Matching a required band gap within crystals that contain silicon

The task is to find which of 10 crystals that contain silicon has a band gap of 2.18 eV, within 0.10 eV. We calculate the band gap one candidate at a time with vdW-DF-cx in SIESTA. Before these runs, PBEsol relaxes each crystal structure. We have the mean atomic mass for all candidates in advance, as listed here.

```
candidate  structure  mean atomic mass (u)
Pt6Si2Ge         P-6                   144
W3MoSi8         P2/m                    73
Si5CN8           I-4                    19
TiVSi4          Amm2                    35
SnSiO4            P2                    35
Si3N4          Fd-3m                    20
Si3GeSn           Cm                    55
LaLuSi2O7         C2                    44
ZrSiGeC         P3m1                    51
Co2SiGe         P2_1                    55
```

Earlier results for crystals that contain silicon show that a higher mean atomic mass mostly goes with a smaller band gap. This guides the choice of the next candidate.

Starting with ZrSiGeC, we obtain 0.00 eV. To raise the value, we pick a crystal with a lower mean atomic mass, Si5CN8 at 19 u. It gives 2.15 eV. That result matches the target within the tolerance, and this crystal is the one the search looks for.